The question addressed was at what biaxial strain in the (11-20) plane the volume per atom of HgSe (P3_221) would be 26.4 Å³, with a tolerance of 0.1 Å³. It was answered by a series of r2SCAN+D3(BJ) calculations in the unnamed code. Only the settings -1.5, 0, +1.5 and +3 % were accessible to the calculations.

Starting at +3 %, the calculation gave a value of 27.5 Å³. The current value was too high, and because stretching a crystal usually gives it more volume, the search turned to the side this implied. At +1.5 % the result was 26.9 Å³. From a linear estimate based on the last two runs, the target was expected at about +0.3 %. The next run, at 0 %, gave 26.4 Å³. The value was within the tolerance, so the search concluded after three runs.